The mean nearest-neighbour distance of VS2 (Pa-3) as a function of biaxial strain in the (001) plane

The goal is a mean nearest-neighbour distance of 2.359 Å for VS2 (Pa-3), with a tolerance of 0.002 Å. We vary the biaxial strain in the (001) plane and calculate each case with PBEsol in GPAW 26.7.0. The choice is restricted. Runs are possible at -2, -1, 0, +1 and +2 %, and not at values in between.

A first calculation at 0 % gives 2.376 Å. Here the result is too high. Since stretching a crystal usually moves its atoms apart, we can tell where to look rather than guess. The next run uses -2 %, and it yields 2.344 Å. Drawing a straight line through the last two results, we expect the target near -1.1 %. We run at -1 %, the closest setting available, and obtain 2.360 Å. This is within the tolerance of the target, so the search ends after three runs.